The question is which of 14 crystals of space group Pmc2_1 has a mean nearest-neighbour distance of 2.40 Å, within 0.03 Å. The mean nearest-neighbour distance is calculated with SevenNet-0 in SevenNet 0.13.0, one candidate at a time. Below is the mean atomic mass of each candidate, which is already known.

| candidate | mean atomic mass (u) |
|---|---|
| VNiPt2Si2 | 93 |
| Ir4Si3Ge | 116 |
| LiHO | 8 |
| TiRu2MoSi2 | 67 |
| CoNiSiGe | 55 |
| GaAlSb2 | 85 |
| Ni2SiGe | 55 |
| LiTeH | 45 |
| WSiC2 | 59 |
| ZrWSi2 | 83 |
| TaGaO4 | 52 |
| VCo2NiSi2 | 47 |
| MgZn3O4 | 36 |
| ZrTiO4 | 34 |

For crystals of space group Pmc2_1, earlier results show a larger mean nearest-neighbour distance mostly in those with a higher mean atomic mass. The search follows this.

The first candidate is CoNiSiGe, with a mean nearest-neighbour distance of 2.34 Å. Below the target. WSiC2 has a higher mean atomic mass, 59 u, and gives 1.90 Å. Contrary to expectation from mean atomic mass, the result for WSiC2 lies further from the target. The search continues with another candidate. Since the value is too low, the next choice is VNiPt2Si2, whose mean atomic mass is higher at 93 u. The result is 2.42 Å. That meets the target of 2.40 Å, and the search stops after three runs.